The aim was to identify, among 15 single layers that contain selenium, a crystal whose in-plane Young's modulus equals 53.0 N/m to within 3.0 N/m. Calculations at the PET-MAD-S 1.6 level were run with UPET 0.3.1 for one candidate at a time.

Values of mean nearest-neighbour distance from earlier calculations are collected below for all candidates.

\begin{tabular}{lr}
\hline
candidate & mean nearest-neighbour distance (Å) \\
\hline
Al2GaIn3Se3S3 & 2.4848 \\
Re2SeS3 & 2.3959 \\
NaGaSeS & 2.6113 \\
InSe & 2.6519 \\
Mo3Se2S4 & 2.4347 \\
Al5GaSe6 & 2.4477 \\
AlSe & 2.4530 \\
GaSe & 2.4569 \\
TaSe2 & 2.5997 \\
AlGa5Se6 & 2.4482 \\
MoSe2 & 2.5317 \\
WSe2 & 2.5354 \\
GeSnSe4 & 2.6113 \\
Zr2SeS3 & 2.5899 \\
PtSeS & 2.4339 \\
\hline
\end{tabular}

The selection is guided by earlier results for single layers that contain selenium, in which a larger mean nearest-neighbour distance mostly went with a lower in-plane Young's modulus. AlGa5Se6 was calculated first, yielding an in-plane Young's modulus of 73.4 N/m. A result above the target was obtained, so Al2GaIn3Se3S3 was selected, having a larger mean nearest-neighbour distance of 2.4848 Å. The calculation gave 64.5 N/m. A linear estimate from the last two results placed the target at a mean nearest-neighbour distance of about 2.5321 Å. The nearest candidate left was MoSe2 (2.5317 Å), which gave 98.0 N/m. Against expectation, the value for MoSe2 lies further from the target. Evidently the mean nearest-neighbour distance does not determine the outcome alone. The search was continued. A result above the target was obtained, so InSe was selected, having a larger mean nearest-neighbour distance of 2.6519 Å. The calculation gave 50.5 N/m. This crystal meets the tolerance and is recorded as the result of the search, which required four runs.